**Finding the share of Te replaced by Se that gives SrTe (rock salt) the wanted mean nearest-neighbour distance**

Goal: the share of Te replaced by Se that brings the mean nearest-neighbour distance of SrTe (rock salt) to 3.1052 Å, within 0.0100 Å. Each run is a calculation with PET-OMAD-S in UPET. For reference, the settings that can be run are 0, 25, 50, 75 and 100 %. Values in between cannot be computed directly.

First run: at 75 %, the value is 3.1558 Å. The value is too high, but one point does not show the direction. I try 50 % next, which gives 3.2101 Å. A linear estimate from the last two points puts the target near 98 %. I run at 100 %, the closest setting, and get 3.0986 Å. The target of 3.1052 Å is now met within the tolerance, so the search ends after three runs.